Calculations with SevenNet-0, carried out in SevenNet 0.13.0, are used to find the pressure at which SnSiO4 (P2_1) has a lattice parameter b of 4.3048 Å, to within 0.0100 Å. At settings other than 0, 1.5, 3 and 4.5 GPa, no runs could be done.

The calculation at 3 GPa serves as a starting point and gives 4.2773 Å. It is known that pressure usually shortens the lattice parameters. With the current value too low, the search therefore moves to 1.5 GPa, where the result is 4.3064 Å.

This result is close enough to the target of 4.3048 Å, so the search stops here, after two runs in total. The interpolated setting for exactly 4.3048 Å is about 1.58 GPa.